For Al3Ga3Ni2Pt2 (Pm) I wanted the biaxial strain in the (001) plane at which the volume per atom reaches 15.686 Å³, within 0.030 Å³. I searched for it with SevenNet-l3i5 calculations in SevenNet. The available settings are -1.5, 0, +1.5 and +3 %. No runs are possible between or beyond these values.

The first run, at 0 %, gave 15.282 Å³. At this point the result was too low. It is known that stretching a crystal usually gives it more volume, and that told me which side to search on. The next setting was +1.5 %, with a result of 15.473 Å³.

A linear estimate from the last two runs points to about +3.2 %. I used +3 %, the closest available setting, and it gave 15.682 Å³. Since this lies within the tolerance, no further runs were needed. The search took three runs in total.